Target: a mean nearest-neighbour distance of 2.557 Å, give or take 0.030 Å. Candidates: 13 crystals of space group R3m. Method: PET-MAD-S 1.6 in UPET, one crystal per run.

Each candidate with its mean atomic mass, which we already have:

| candidate | mean atomic mass (u) |
|---|---|
| Mg2ZnCd4Se7 | 79.74 |
| ZnSn3Te3Se | 110.41 |
| TaSi4Ge4C | 59.58 |
| Al2AsN | 35.72 |
| CsGeI3 | 117.25 |
| ZrTaNb2N4 | 64.25 |
| Mg2Pb2As3P | 89.84 |
| MgZn3PbS5 | 58.79 |
| Ga3InSb2P2 | 78.68 |
| InAgSe2 | 95.16 |
| ScAl2InN4 | 33.72 |
| BaSnNCl | 76.37 |
| Zr2Rh2BiSb | 119.83 |

Earlier results for crystals of space group R3m show that those with a higher mean atomic mass mostly have a larger mean nearest-neighbour distance. That guides the choice here. First candidate: ZnSn3Te3Se. Its mean nearest-neighbour distance comes out at 2.790 Å. Too high, so we go to a lower mean atomic mass: Mg2Pb2As3P (89.84 u), which gives 2.612 Å. Join the last two results with a straight line and the target falls at a mean atomic mass near 83.48 u. We take Mg2ZnCd4Se7, with 79.74 u, and get 2.577 Å. So this is the crystal we were looking for.